The pressure needed for a given volume per atom of NaMgHBr2 (Pmmm)

This section finds the pressure at which the volume per atom of NaMgHBr2 (Pmmm) comes to 20.05 Å³, within 0.05 Å³, using calculations with PBEsol in VASP. Calculations are available only at 0, 0.5, 1, 1.5 and 2 GPa.

The search begins at 1.5 GPa, which gives 19.91 Å³. The value found up to this point is too low. Pressure lowers the volume per atom, so the search moves to 0.5 GPa, where the result is 20.47 Å³. With the target between the results at 0.5 GPa and 1.5 GPa, 1 GPa is chosen next, between the two. It yields 20.18 Å³. The settings 1 GPa and 1.5 GPa are neighbours, and the target of 20.05 Å³ lies between their results, yet neither result falls within the tolerance. The closer of the two is 1 GPa, with 20.18 Å³. A straight line between the two results would reach the target at about 1.24 GPa.